**Finding the pressure at which GeSb2Se4 (I-4m2) reaches a target lattice parameter c**

To find the pressure that brings the lattice parameter c of GeSb2Se4 (I-4m2) to 10.8711 Å (tolerance 0.0200 Å), we ran a series of PBEsol calculations in CP2K. Only the settings 0, 2, 4, 6 and 8 GPa are accessible in the present set of runs.

At 0 GPa, the initial calculation yields 11.2470 Å.

At this stage the result was too high. It is known that pressure usually shortens the lattice parameters, so 4 GPa was chosen next, giving 10.9706 Å.

At 6 GPa, the setting closest to the linear estimate of 5.4 GPa, the result is 10.8585 Å.

The target is thus reached at 6 GPa, with 10.8585 Å, after three runs.